Worked exercise: using PET-OMat-S in UPET 0.3.1, determine the share of P replaced by Sb for which the longitudinal speed of sound of ZnGeP2 (I-42d) equals 3.930 km/s to within 0.100 km/s. Only the settings 0, 25, 50, 75 and 100 % can be computed. Intermediate values are not available.

The opening run is made at 50 %, and it returns 4.414 km/s. Too high so far. To learn which way the value moves, we add a run at 25 %, which yields 5.077 km/s.

A linear estimate from the last two runs puts the target at roughly 68 %. The nearest setting we can use is 75 %, and there the result is 4.125 km/s. The last step went the right way but not far enough, so we go further, to 100 %. This gives 3.639 km/s. The search therefore ends without a setting that satisfies the tolerance. Settings 75 % and 100 % are neighbours and their results bracket 3.930 km/s, yet both miss it by too much. The best we can offer is 75 %, with 4.125 km/s, and a linear estimate puts the target at about 85 %.